**Search over biaxial strain in the (001) plane for a wanted mean nearest-neighbour distance of TaPt2SnTe8 (P2/m)**

Sought: the biaxial strain in the (001) plane at which TaPt2SnTe8 (P2/m) has a mean nearest-neighbour distance of 2.7783 Å, within 0.0006 Å. Calculations with rev-vdW-DF2 in VASP 6.6.1. Of all settings, only -0.75, 0, +0.75 and +1.5 % can be used for runs.

The first run, at 0 %, gives 2.7739 Å. Current value: too low. Because stretching a crystal usually moves its atoms apart, the search moves to +0.75 % and obtains 2.7786 Å. That matches 2.7783 Å within tolerance, and the search stops here, after two runs.